Which biaxial strain in the (10-10) plane brings the in-plane stress of Li2MgPb (P6_3/mmc) to 0.79 GPa, give or take 0.20 GPa? The calculations below, done with PBEsol in GPAW, settle it. The available runs are at -2.4, -1.2, +1.2 and +2.4 %, and computing at any other setting was not possible.

The first run, at -1.2 %, gives -0.80 GPa. The value so far is too low. Since more stretching needs more tensile stress, the next setting to try is +1.2 %, which gave 0.69 GPa. With that, the target is met within tolerance and no further runs are needed.